Finding the share of F replaced by Cl that gives CsF (rock salt) a target density

At which share of F replaced by Cl does the density of CsF (rock salt) reach 3.679 g/cm³, within 0.050 g/cm³? Calculations with PBEsol in VASP answer this. Calculations are available only at the following settings: 0, 25, 50, 75 and 100 %.

At 75 %, the result is 3.553 g/cm³. The value is below the target, but the direction is not yet known, so we try 100 %. This gives 3.404 g/cm³.

From the last two runs, a linear estimate gives about 54 %. The closest available setting, 50 %, yields 3.780 g/cm³. Between the neighbouring settings 50 % and 75 % the result passes the target value of 3.679 g/cm³, but neither lies within the tolerance. The best available setting is 50 %, which gives 3.780 g/cm³. Interpolating linearly puts the target at about 61 %.

All runs from this section are collected in the following table in the order they were carried out.

```json
[
  {"share replaced (%)": 75, "density (g/cm³)": 3.553},
  {"share replaced (%)": 100, "density (g/cm³)": 3.404},
  {"share replaced (%)": 50, "density (g/cm³)": 3.780}
]
```